### Computational search for a given density in crystals that contain scandium

r2SCAN calculations in the unnamed code are used to identify, among 9 crystals that contain scandium, a crystal whose density equals 5.731 g/cm³ within 0.060 g/cm³. One candidate is calculated at a time.

The following table gives the mean atomic mass of each candidate, which is known in advance.

| candidate | mean atomic mass (u) |
|---|---|
| YSc4InN6 (Pm) | 39.0 |
| YSc3BN5 (R3m) | 30.5 |
| Sc4AlN5 (R-3m) | 27.7 |
| SrSc2TiO6 (P4/mmm) | 32.1 |
| LaSc2BiO6 (P-3m1) | 53.4 |
| LaScIn2O6 (P-6m2) | 51.0 |
| Sc3GaO6 (R3) | 30.1 |
| Sc2GaN3 (P-3m1) | 33.6 |
| Y2Sc3Al3N8 (Pmm2) | 31.6 |

Among crystals that contain scandium, a higher density has mostly been found together with a higher mean atomic mass in earlier work. The selection is guided accordingly.

Calculation of the first candidate, Sc2GaN3, gives 5.216 g/cm³. As the result is too low, YSc4InN6 is calculated next, its mean atomic mass of 39.0 u being higher. It yields 5.329 g/cm³. The result lies below the target, and the next candidate is therefore LaScIn2O6, whose mean atomic mass is higher at 51.0 u. A value of 5.756 g/cm³ is obtained. The target of 5.731 g/cm³ is thus met by this crystal, and no further candidates were examined.